This section describes a search: at which biaxial strain in the (100) plane does the density of Ti2TaAl11Ni2 (P4mm) come to 4.653 g/cm³, within 0.008 g/cm³? The calculations were done with PET-OMat-S, using UPET 0.3.1. The choice is limited to 0, +1, +2 and +3 %. Runs at other settings are not possible.

Our starting point is +3 %, which gives 4.601 g/cm³.

The result so far is too low, and stretching a crystal usually lowers its density. On that basis the search continues with +1 %, which returns 4.713 g/cm³.

The last two points, joined by a straight line, suggest about +2.1 %. We take the nearest available setting, +2 %, which gives 4.657 g/cm³.

Since this is within the tolerance, we stop here.